We want the mean nearest-neighbour distance of ZnS (wurtzite) to equal 2.3631 Å, within 0.0010 Å. The setting we vary is the biaxial strain in the (0001) plane. Each run is a PBE calculation in SIESTA 5.4.2. Only the following settings can be chosen for a run: -2.4, -1.2, 0, +1.2 and +2.4 %.

We begin at 0 %. The first run gives 2.3490 Å.

The current value is too low. Here the physics helps, since stretching a crystal usually moves its atoms apart. The next setting is therefore +1.2 %. It gives 2.3597 Å.

The direction was correct, but the step was too small. So we try +2.4 %. The result is 2.3631 Å.

The target is reached at +2.4 %. The calculated value there is 2.3631 Å. We used three runs in total.

Let us gather all the runs in one place. The table below shows them in the order they were made.

```
strain (%)  mean nearest-neighbour distance (Å)
0                                        2.3490
1.2                                      2.3597
2.4                                      2.3631
```